What biaxial strain in the (001) plane gives TiSi2O6 (C2) the volume per atom we want?

The aim is to find the biaxial strain in the (001) plane that gives TiSi2O6 (C2) a volume per atom of 13.7 Å³, within 0.1 Å³. This is worked out with a series of calculations using rigid-ion Morse in LAMMPS 22 Jul 2025. Results can be obtained for -2.4, -1.6, -0.8 and 0 % and nothing in between.

A first calculation at 0 % yields 14.4 Å³. With the current value too high, we can use a simple physical fact. Stretching a crystal usually gives it more volume. Following this, the search moves to −0.8 % and obtains 14.1 Å³. A linear estimate from the last two runs points to about −1.87 %. The nearest setting we can use is −1.6 %, and it gives 13.9 Å³. The linear estimate from the last two runs is about −2.40 %. The nearest setting to that is −2.4 %, and the run there gives 13.7 Å³. This is close enough to the target of 13.7 Å³, and the search stops.

The following table gathers the runs from start to finish, in the order they were made.

| strain (%) | volume per atom (Å³) |
|---|---|
| 0 | 14.4 |
| −0.8 | 14.1 |
| −1.6 | 13.9 |
| −2.4 | 13.7 |